At which biaxial strain in the (0001) plane does the Fermi velocity of WMoN2 (P-3m1) come to 7.488 ×10⁵ m/s? The answer is found by calculations with PBE in Elk 10.4.9. A deviation of up to 0.007 ×10⁵ m/s is accepted. The crystal structures were relaxed beforehand with PBEsol. Runs are possible only at the following settings: -1, -0.5, 0, +0.5 and +1 %.

The starting setting is 0 %. The calculated value there is 7.434 ×10⁵ m/s.

This value is too low. A single run does not show which direction raises it. A second run is therefore made at -1 %. It gives 7.488 ×10⁵ m/s.

This value lies within the tolerance. The search is complete after two runs.